The task: find, among 14 crystals that contain niobium, a crystal whose exciton binding energy comes within 0.04 eV of 0.54 eV. VASP 6.6.1 computes one candidate after the other with HSE06+BSE. Before these calculations, r2SCAN relaxes the crystal structures.

The table below shows the refractive index at 589 nm with excitons of every candidate, taken from earlier calculations.

```
candidate,structure,"refractive index at 589 nm, with excitons"
YNbO4,I4_1/a,2.20
Sr2NbAlO6,Fm-3m,2.20
KNbO3,R3m,2.33
ScNbO4,I4_1/a,2.37
Ca2Nb2O7,C2/m,1.98
NaNbO3,R3c,2.30
Ba2Nb2O7,C2/m,1.89
Ba3Nb2O8,R-3m,1.99
Sr2NbGaO6,Fm-3m,2.22
NbAlO4,P2/c,2.30
NbInO4,C2/m,2.16
TaNbIn2O8,P2,2.27
Sr2ScNbO6,Fm-3m,2.28
Ba3TaNbO8,R3m,1.98
```

Among crystals that contain niobium, a higher refractive index at 589 nm with excitons mostly goes with a smaller exciton binding energy, according to earlier results. The search uses this to pick its next candidate.

The first candidate is Sr2NbGaO6, and its exciton binding energy comes out at 0.82 eV. Since the value lies above the target, we choose KNbO3 for its higher refractive index at 589 nm with excitons, 2.33. Its result is 0.55 eV. That matches the target of 0.54 eV, and the search ends after two runs.